# Control of density in Sc4S3O3 (P2/m) by pressure

Using the unnamed code at the r2SCAN level, we search for the pressure at which Sc4S3O3 (P2/m) attains a density of 3.777 g/cm³, to within 0.020 g/cm³. No settings other than 0, 4, 8 and 12 GPa were included in the calculations.

A first run is performed at 0 GPa and gives 3.418 g/cm³.
The result to date is too low. It is established that pressure raises the density, so the search continues with 8 GPa, for which a value of 3.672 g/cm³ is obtained.
From a linear estimate through the last two points, the target should lie at roughly 11.3 GPa. At 12 GPa, the closest available setting, we obtain 3.782 g/cm³.
The target is reproduced within the tolerance, and the search terminates at this point.

All calculations are summarised in the following table, in chronological order.

```
pressure (GPa)  density (g/cm³)
0                         3.418
8                         3.672
12                        3.782
```